# Finding a crystal with a given electron affinity among films that contain phosphorus

The task was to identify, among 13 films that contain phosphorus, a crystal with an electron affinity of 4.062 eV ± 0.060 eV. I calculated candidates one by one using MS2 in GPAW 26.7.0. I took the structures from an earlier relaxation at the PBE level. Earlier calculations provide the band gap for all candidates. I list them here.

```
candidate        crystal structure    film  band gap (eV)
Al2GaAs2P(010)                  Cm  10.0 Å          1.158
AlGaInP3(010)                   Cm   8.0 Å          1.686
Ga2SbP(110)                 Pmn2_1  10.7 Å          1.075
AlP(10-10)                wurtzite   6.7 Å          2.205
AlB2P3(11-20)                 P3m1   8.5 Å          0.796
AlGa2P3(010)                  Imm2   5.8 Å          0.615
B2PN(11-20)                    R3m  10.2 Å          0.296
Al2GaP3(11-20)                P3m1   5.8 Å          0.712
AlGa3As2P2(010)                 Cm   8.0 Å          1.420
Al2AsP(11-20)                  R3m  17.9 Å          1.344
Na3PSe4(100)               P-42_1c  11.1 Å          2.022
Ga4As3P(010)                    Cm   4.0 Å          1.863
Al4GaAs2P3(100)               Imm2   7.9 Å          1.651
```

Earlier results for films that contain phosphorus link the two properties: a larger band gap mostly means a smaller electron affinity. I pick the candidate accordingly. I began with Na3PSe4(100), whose electron affinity I calculated as 3.686 eV. The result is below the target. Next came Al4GaAs2P3(100), with a smaller band gap of 1.651 eV, which gave 4.165 eV. Linear estimate: band gap of about 1.731 eV. Nearest remaining candidate: AlGaInP3(010), 1.686 eV. Result: 4.048 eV. That matches the target of 4.062 eV within the tolerance, so this is the crystal I was after.